# Determination of the biaxial strain in the (010) plane that gave Mg2ZnO3 (Immm) the wanted minimum direct gap

At which biaxial strain in the (010) plane does the minimum direct gap of Mg2ZnO3 (Immm) come to 4.441 eV, within 0.006 eV? r2SCAN calculations in VASP 6.6.1 were used to find out. Structural relaxation had been done separately, with PBEsol. The available runs covered -2.4, -1.6, -0.8 and 0 %, and nothing in between or beyond.

Run one was done at −0.8 % and gave 4.393 eV. This was too low. With only one run, the direction was not yet known, so a second run was made at −2.4 %. It gave 4.459 eV.

By linear estimate from the two latest runs, the target lay near −1.96 %. The next run used −1.6 % and gave 4.429 eV. The search ended without a match. −2.4 % and −1.6 % were adjacent settings whose results bracketed 4.441 eV, yet both fell outside the tolerance. −1.6 % came closest at 4.429 eV, and a straight line between the two results reached the target at roughly −1.92 %.